There are 11 crystals of space group Pbam to choose from. We want one with a bulk modulus of 78.66 GPa, give or take 5.00 GPa. Each candidate is calculated in turn with MACE-MPA-0 in MACE 0.3.16. Earlier calculations give the mean nearest-neighbour distance of each candidate. The table lists them.

```
candidate    mean nearest-neighbour distance (Å)
Ba2SnO4                                    2.289
Ca2PbO4                                    2.253
Ca2GeO4                                    2.056
Al2Ga2Bi2S9                                2.353
HfCd2O4                                    2.144
Zn2SiO4                                    1.875
Nb2O5                                      1.877
Cd2SnO4                                    2.162
Nb2Se5                                     2.472
Zn2SnO4                                    1.981
Ca2SnO4                                    2.183
```

Earlier results give a useful hint, at least for crystals of space group Pbam. The mean nearest-neighbour distances and bulk moduli mostly move in opposite directions. So a candidate with a larger mean nearest-neighbour distance likely has a lower bulk modulus. Ca2GeO4 comes first. It gives 123.66 GPa. That is too high. So the next crystal should have a larger mean nearest-neighbour distance. We pick Ca2SnO4, with 2.183 Å. It gives 118.45 GPa. Too high. Al2Ga2Bi2S9 has a larger mean nearest-neighbour distance, namely 2.353 Å, so it comes next. It gives 30.56 GPa. Draw a straight line through the last two points. It reaches the target at a mean nearest-neighbour distance of roughly 2.260 Å. Ca2PbO4, at 2.253 Å, is the closest match left. It gives 107.41 GPa. A linear estimate points to a mean nearest-neighbour distance near 2.290 Å. The nearest remaining candidate is Ba2SnO4, with 2.289 Å. Its result is 78.94 GPa. This crystal is the one that was sought, and the search stops.